# Tuning the minimum direct gap of SiGe3 (R3m) by biaxial strain in the (0001) plane

Calculations with PBE0@PBE in GPAW are used to find the biaxial strain in the (0001) plane at which SiGe3 (R3m) attains a minimum direct gap of 1.84 eV, to within 0.02 eV. The geometries used here come from an earlier relaxation with PBEsol. Calculations are available only at the settings -2.25, -1.5, -0.75 and 0 %.

The opening run is made at -0.75 % and gives 1.72 eV.
The value is below the target, but one result cannot show how the setting should change. A second run at -2.25 % gives 1.92 eV.
A straight line through the last two runs reaches the target at about -1.65 %. The nearest available setting is -1.5 %, which gives 1.83 eV.
The target of 1.84 eV is thereby met within the tolerance, and the search ends after three runs.

All runs described above appear in the table below, in the order of their execution.

```
strain (%)  minimum direct gap (eV)
-0.75                          1.72
-2.25                          1.92
-1.5                           1.83
```